## Finding a match for a specified band gap among crystals that contain oxygen

We searched among 8 crystals that contain oxygen for one with a band gap of 2.626 eV, within 0.100 eV, calculating the band gap with G0W0@PBE in VASP for one candidate at a time. The crystal structures used in these calculations had been relaxed beforehand with PBE. Each candidate's mean atomic mass was known beforehand and is given in the table below.

```
candidate         structure  mean atomic mass (u)
In2SiGeO7                Cm                 40.21
HfTiPb2O6            P4/mmm                 73.68
Hf2SiSnO8             I-4m2                 52.65
BeO               rock salt                 12.51
MgCd3O4                P3m1                 53.19
Ba2TaBiO6             Fm-3m                 76.06
LaAlO3     cubic perovskite                 42.78
Ba2LaSbO6               R-3                 63.13
```

For crystals that contain oxygen, a higher mean atomic mass has mostly been found alongside a smaller band gap in earlier results, which informed the order in which candidates were examined.

The first candidate, Hf2SiSnO8, gives a band gap of 5.162 eV. This is above the target, so we turned to a crystal with a higher mean atomic mass, namely HfTiPb2O6 (73.68 u), which gives 2.567 eV. The crystal thus meets the target of 2.626 eV within the tolerance and is the one the search was aimed at.